We seek the pressure at which Cu2PF (R-3m) has a volume per atom of 11.721 Å³, within 0.030 Å³. The calculations use PBEsol in VASP 6.6.1. The search is limited to the settings 0, 2, 4 and 6 GPa.

A run at 0 GPa comes first. It returns 12.175 Å³. The value so far is too high. We know that pressure lowers the volume per atom. The next setting is therefore 2 GPa. It gives 11.931 Å³. A linear estimate puts the target at about 3.7 GPa. The closest setting we can use is 4 GPa. This yields 11.709 Å³. That lies within the tolerance. The search took three runs.